# Selection of a crystal with a given surface energy from films with (001) faces

Which of 14 films with (001) faces has a surface energy of 2.179 J/m², within 0.080 J/m²? The surface energy is calculated with PBE in VASP, one candidate at a time.

In the following table, the mean nearest-neighbour distance known from earlier calculations is shown for each candidate.

```
candidate     crystal structure    film  mean nearest-neighbour distance (Å)
TiMo(001)                P2_1/m  10.1 Å                                 2.57
PbS(001)              rock salt  18.0 Å                                 2.79
NaLuO2(001)            I4_1/amd   7.5 Å                                 2.20
BaS(001)              rock salt  16.1 Å                                 3.16
Mg4ZnO5(001)               Immm   7.5 Å                                 2.05
CsCl(001)             rock salt  10.6 Å                                 3.51
InAs(001)             rock salt  17.3 Å                                 2.82
Al2Cu3(001)                C2/m   8.6 Å                                 2.50
CoIrSi2(001)               P2_1   9.2 Å                                 2.36
HfO2(001)                rutile  14.6 Å                                 2.02
WSi2(001)                I4/mmm  11.8 Å                                 2.57
TiWO4(001)                 P2/c   7.3 Å                                 1.90
Al(001)                     fcc  22.2 Å                                 2.85
ZrNi(001)                  Cmcm   8.0 Å                                 2.58
```

The choice is guided by earlier results for films with (001) faces, in which the surface energy is mostly lower where the mean nearest-neighbour distance is larger.

The first candidate is Al2Cu3(001), and its surface energy comes out as 1.375 J/m².

The value falls short of the target. Next, Mg4ZnO5(001) is chosen for its smaller mean nearest-neighbour distance (2.05 Å), and 2.166 J/m² is obtained.

The target, 2.179 J/m², is met by this crystal, which is therefore the one sought.